The aim here is an ionisation energy of 6.44 eV for BN (wurtzite), to within 0.03 eV, by adjusting the thickness of a film with (10-10) faces. Each trial is a calculation with PBE in CP2K. These calculations start from structures that had already been relaxed, using PBEsol rather than the method applied here. It helps to keep in mind that the calculations cover just 6.6, 8.8, 11 and 13.2 Å, and nothing beyond these settings.

Starting at 13.2 Å, the calculation returns 6.58 eV. The first run already used a setting at one end of the available range, and its result came out too high. That leaves only settings on one side to try, so the next run uses 8.8 Å. It gives 6.45 eV. The value now falls within the accepted range around the target, so the search is complete after two runs.